**Tuning the mean nearest-neighbour distance of Ba2SiO4 (Pnma) through the pressure**

To find the pressure at which Ba2SiO4 (Pnma) attains a mean nearest-neighbour distance of 1.9137 Å, within 0.0020 Å, we performed a series of PBEsol calculations with the unnamed code. Since runs are possible only at 0, 1.5, 3 and 6 GPa, the answer is restricted to these values.

An initial calculation at 3 GPa yields 1.9172 Å. It is known that pressure usually brings the atoms closer together. As the current result was too high, this pointed to 6 GPa as the next setting, and the run there gave 1.9097 Å. The target of 1.9137 Å falls between the results obtained at 3 GPa and 6 GPa, which are neighbours among the available settings. Neither result is within the tolerance, however, and the search therefore found no setting. The closest is 3 GPa, which gave 1.9172 Å, while linear interpolation puts the crossing at about 4.4 GPa.